## Which biaxial strain in its plane gives MoS2 (single layer) the required mean nearest-neighbour distance

r2SCAN calculations in GPAW 26.7.0 locate the biaxial strain in its plane that gives MoS2 (single layer) a mean nearest-neighbour distance of 2.400 Å, within 0.001 Å. The setup permits calculations at -1.6, -0.8, 0, +0.8 and +1.6 % and at no other settings.

A first calculation at 0 % returns 2.406 Å. The current result is too high, and stretching a crystal usually moves its atoms apart. The search therefore tries -0.8 % next and obtains 2.400 Å. This is close enough to 2.400 Å to meet the tolerance, so no further runs follow.